# Search among crystals of three elements for a target formation energy

Of 12 crystals of three elements, one was sought with a formation energy of -0.6551 eV/atom, within 0.1000 eV/atom. The formation energy was calculated candidate by candidate, using PW91 in VASP.

The table gives the known mean atomic mass of every candidate.

| candidate | structure | mean atomic mass (u) |
|---|---|---|
| ScInO3 | P6_3/mmc | 42 |
| ZrMoN2 | R-3m | 54 |
| MgIn2O4 | spinel | 45 |
| LaNi2Si | R-3m | 71 |
| Cu3AuSb4 | P2/m | 109 |
| MgCdSe2 | R-3m | 74 |
| HfTiN2 | P-6m2 | 64 |
| Cu5AgSn6 | R-3 | 95 |
| Al2SbP | R3m | 52 |
| WMoN2 | P-3m1 | 77 |
| ScAlO3 | cubic perovskite | 24 |
| Ti4ZnAu | C2/m | 76 |

Guide for the choice: in earlier results for crystals of three elements, those with a higher mean atomic mass mostly also had a higher formation energy.

The first crystal calculated was ZrMoN2, with a result of -0.9827 eV/atom. Below target, so the search went to HfTiN2, whose mean atomic mass of 64 u is higher. Result: -1.6828 eV/atom. For HfTiN2, the result moved away from the target, against the expected trend. The mean atomic mass alone did not settle it. The search was continued. To bring the value up toward the target, a higher mean atomic mass was tried: Cu5AgSn6, at 95 u, which gave -0.0059 eV/atom. A linear estimate gave a mean atomic mass of about 83 u for the target. Among the remaining crystals, WMoN2 (77 u) came nearest. It gave -0.3546 eV/atom. Since the value was too high, the next candidate needed a lower mean atomic mass. LaNi2Si, at 71 u, was run and gave -0.6668 eV/atom. Its result lay within the tolerance, so this was the crystal looked for. The search ended after five runs.